The question here is which share of Pb replaced by Pd brings the volume per atom of LaPb3 (Cu3Au type) to 19.17 Å³, within 0.70 Å³. We answer it with LDA calculations in GPAW. Results can be obtained for 0, 33.3, 66.7 and 100 % and nothing in between.

To begin with, a run at 33.3 % gives 24.35 Å³. That is too high, and a single run does not show which way to go, so the next run is at 66.7 %. It gives 20.87 Å³. That step went the right way but not far enough, so the next run is at 100 %, further on. It gives 17.46 Å³. The target of 19.17 Å³ turns out to lie in a gap between two neighbouring settings, 66.7 % and 100 %. Neither result is within the tolerance, so no setting qualifies. The closer one is 66.7 %, with 20.87 Å³, and a straight-line estimate between them places the target at about 83 %.